Finding the biaxial strain in the (001) plane that gives Ga2BAs2P (Imm2) the wanted volume per atom

My target is a volume per atom of 18.90 Å³ for Ga2BAs2P (Imm2), with a tolerance of 0.03 Å³. I vary the biaxial strain in the (001) plane and calculate each setting with LDA in SIESTA. I have set up calculations at 0, +1, +2 and +3 % only. Settings between these values are not possible.

My first calculation was at 0 %. The result is 18.23 Å³. The value so far was too low. Since stretching a crystal usually gives it more volume, I moved to +2 %, on the side this points to, and obtained 18.68 Å³.

From a straight line through the two most recent points, the target should be near +3.0 %. Running at +3 %, the closest available setting, gives 18.90 Å³. With that, the target of 18.90 Å³ is met within the tolerance, after three runs in total.